### Finding the shear strain between [100] and [001] that gives Fe6PdPt (P4/mmm) a wanted mean nearest-neighbour distance

We want the mean nearest-neighbour distance of Fe6PdPt (P4/mmm) to come to 2.53 Å, within 0.01 Å, by changing the shear strain between [100] and [001]. Calculations with EAM in LAMMPS show when it does. Only the settings 0, +1.2, +2.4 and +3.6 % are available for runs.

The search begins at 0 %, which gives 2.57 Å. The first result, taken at an end of the range, was too high. That leaves settings on one side only, so we go on with +1.2 %, which yields 2.56 Å. We need to go further in the same direction. At +3.6 %, the result is 2.53 Å. That is close enough to 2.53 Å, so we stop.

The runs described above appear below in the same order as they were made.

\begin{tabular}{lr}
\hline
strain (\%) & mean nearest-neighbour distance (Å) \\
\hline
0 & 2.57 \\
1.2 & 2.56 \\
3.6 & 2.53 \\
\hline
\end{tabular}